# The biaxial strain in the (0001) plane at which C (P6_3/mmc) attains a specified in-plane stress

The in-plane stress of C (P6_3/mmc) is to be brought to -28.843 GPa, within 3.000 GPa, by adjusting the biaxial strain in the (0001) plane. All runs use MACE-MPA-0 in MACE. Results can be obtained at -2, -1, +1 and +2 %. Intermediate or additional settings are not available.

The run at +1 % returns 12.103 GPa.

At this stage the result is too high. It is known that more stretching needs more tensile stress. The search therefore moves to -2 %, where the value is -27.198 GPa. This meets the target within the tolerance. The search concludes after two runs.